The aim is to find the share of Mg replaced by Hg at which the density of MgTe (zinc blende) reaches 3.87 g/cm³, to within 0.20 g/cm³. This is answered with PBEsol calculations in GPAW 26.7.0. It should be borne in mind that the workflow permits runs at 0, 25, 50, 75 and 100 % alone.

At 25 %, the starting point, the result is 4.84 g/cm³. That is too high, but which way to go is not yet known from one run. A trial at 50 % gives 5.88 g/cm³. Fitting a straight line to the last two results puts the target at roughly 2 %. The closest setting that can be used is 0 %, and it gives 3.79 g/cm³. This falls within tolerance, so the search is complete after three runs.